**Which pressure gives the wanted lattice parameter a for AlSb (zinc blende)**

At which pressure does the lattice parameter a of AlSb (zinc blende) equal 6.16 Å, within 0.01 Å? Calculations with PBE+SOC in VASP settle it. Settings are fixed in advance. They are 0, 0.5, 1 and 2 GPa, and runs are possible at these only.

The search starts at 0 GPa. The result is 6.23 Å. The value so far is too high. It is known that pressure usually shortens the lattice parameters. The next setting is therefore 1 GPa. It gives 6.19 Å.

A linear estimate from the last two runs points to about 1.75 GPa. The closest setting that can be used is 2 GPa. The result there is 6.16 Å. That is close enough to 6.16 Å. No further runs are needed.